## CdPb3Te4 (Imma): the biaxial strain in the (100) plane needed for a target band gap

Calculations with r2SCAN in VASP determine at which biaxial strain in the (100) plane the band gap of CdPb3Te4 (Imma) reaches 0.258 eV, to within 0.006 eV. No setting other than -2.4, -1.6, -0.8 and 0 % can be run.

A first calculation at 0 % returns 0.296 eV. The opening run, at an extreme setting, gave too high a value. That leaves settings on a single side. Next is -0.8 %, with a result of 0.270 eV. The step helped but did not reach the target. A run further on, at -1.6 %, yields 0.240 eV. The search ends without a match. The neighbouring settings -1.6 % and -0.8 % give results on either side of 0.258 eV, both outside the tolerance. -0.8 % comes closest, with 0.270 eV. Linear interpolation puts the target at about -1.12 %.